## Finding a wanted band gap within films that contain indium

This search looked for a band gap of 2.06 eV, within 0.08 eV, among 9 films that contain indium. The band gap was computed candidate by candidate with PBEsol in VASP 6.6.1.

The table below records the mean nearest-neighbour distance of each candidate, taken from earlier calculations.

| candidate | crystal structure | film | mean nearest-neighbour distance (Å) |
|---|---|---|---|
| Sc9InCd2(111) | – | 8 Å, Cd at the surface | 3.09 |
| AlIn2As2P(010) | Imm2 | 6.2 Å | 2.52 |
| Al3InO6(0001) | – | 9 Å, In at the surface | 1.84 |
| AlInAsP(010) | Pm | 18.4 Å | 2.44 |
| GaIn4AsP4(010) | Cm | 4.1 Å | 2.43 |
| InCuAgSn(100) | Pmn2_1 | 6.2 Å | 2.61 |
| Ga3In2As5(010) | Cm | 6.2 Å | 2.49 |
| In3Sb2As(11-20) | P3m1 | 6.8 Å | 2.73 |
| ScInO3(11-20) | P6_3/mmc | 6.9 Å | 2.02 |

For films that contain indium, earlier results indicated that the band gap was mostly smaller when the mean nearest-neighbour distance was larger. Candidates were picked on that basis. For InCuAgSn(100), the first candidate, the result was 0.00 eV. Since the value fell short of the target, Al3InO6(0001) was chosen for its smaller mean nearest-neighbour distance of 1.84 Å. Its result was 2.00 eV. It matched 2.06 eV within the tolerance, which identified it as the crystal looked for. The search took two runs.